Search for a prescribed Young's modulus among crystals of space group Pmm2 that contain palladium

Using MACE with MACE-MPA-0, we screen 11 crystals of space group Pmm2 that contain palladium one by one for a Young's modulus of 234 GPa within 6 GPa. From earlier calculations, the candidates have the following formation energies:

| candidate | formation energy (eV/atom) |
|---|---|
| MnFe2Ni6Pd3 | −0.0940 |
| PdPt5Si5Ge | −0.5443 |
| Mn2Ni6Pd3Pt | −0.0934 |
| Cu3Pd3Sn2 | −0.2725 |
| MnCoNi5Pd | −0.0058 |
| Ti2PdPt | −0.7521 |
| Fe3Pd5 | −0.0571 |
| NiCu4PdSn2 | −0.1250 |
| Fe2Ni4PdPt | −0.1043 |
| CuAu2Pd3Sn2 | −0.2725 |
| Fe2Co3Ni2Pd | −0.0094 |

Among crystals of space group Pmm2 that contain palladium, a higher formation energy has mostly gone with a higher Young's modulus in earlier results, and this guides the search. For CuAu2Pd3Sn2, the first candidate, the Young's modulus is 57 GPa. Too low. A higher formation energy is needed, so MnCoNi5Pd (formation energy −0.0058 eV/atom) is calculated, giving 234 GPa. This is the crystal sought, found after two runs.